Calculations with r2SCAN (VASP) were used to establish which biaxial strain in the (001) plane brings the in-plane stress of Ba2YInSe5 (Cmc2_1) to 0.644 GPa, with a tolerance of 0.060 GPa. Only the settings -1, -0.5, +0.5 and +1 % were accessible in the calculations.

Starting at −1 %, the calculation yields −0.665 GPa.

So far the result is too low, and more stretching needs more tensile stress. The search therefore moves to +0.5 %, where the value is 0.297 GPa.

Joining the last two runs by a straight line gives an estimate of about +1.04 %, and the closest setting that can be used, +1 %, gives 0.604 GPa.

Since this is within the tolerance, no further runs are needed, and the search is complete after three runs.

For reference, the runs discussed above are summarized below in chronological order.

\begin{tabular}{lr}
\hline
strain (\%) & in-plane stress (GPa) \\
\hline
-1 & -0.665 \\
0.5 & 0.297 \\
1 & 0.604 \\
\hline
\end{tabular}